# Finding the biaxial strain in the (0001) plane that gives Al2GaP3 (P3m1) a target density

Target: a density of 3.08 g/cm³ for Al2GaP3 (P3m1), within 0.01 g/cm³. I vary the biaxial strain in the (0001) plane and calculate with LDA, using the unnamed plane-wave code. I can only run the calculation at -2.4, -1.6, -0.8 and 0 %.

Starting point 0 %. Result: 3.01 g/cm³.

Current result: too low. Because stretching a crystal usually lowers its density, the next setting is −1.6 %. It gives 3.08 g/cm³.

This is close enough to 3.08 g/cm³. The search ends after two runs.